We want the pressure at which TiTaSi4 (F222) has a mean nearest-neighbour distance of 2.5054 Å, within 0.0030 Å. To find it, runs are made with PBE in VASP 6.6.1. Only the settings 0, 4, 8, 12 and 16 GPa are available for calculation.

At 8 GPa, the starting point, the result is 2.5185 Å. The current value is too high. It is known that pressure usually brings the atoms closer together, so the appropriate next step is 12 GPa, for which the value is 2.5047 Å. That is close enough to the target to count, and the search ends here. If we interpolate between the runs, the value of exactly 2.5054 Å corresponds to about 11.80 GPa.